Biaxial strain in the (0001) plane as a means of setting the mean nearest-neighbour distance of SrCu4As2 (R-3m)

At which biaxial strain in the (0001) plane does the mean nearest-neighbour distance of SrCu4As2 (R-3m) reach 2.5579 Å, within 0.0010 Å? Calculations with MACE-MPA-0 in MACE are used to answer this. Calculations are available at -3, -2, -1 and 0 % and at no other settings.

The first run, at −3 %, gives 2.5404 Å. With the current result too low, the next step follows from the fact that stretching a crystal usually moves its atoms apart. That step is −2 %, and its value is 2.5482 Å. According to a straight line through the two most recent results, the target lies at about −0.8 %. Since the nearest setting available is −1 %, the next run is made there and gives 2.5574 Å. This lies within the tolerance of the target, and the search ends after three runs.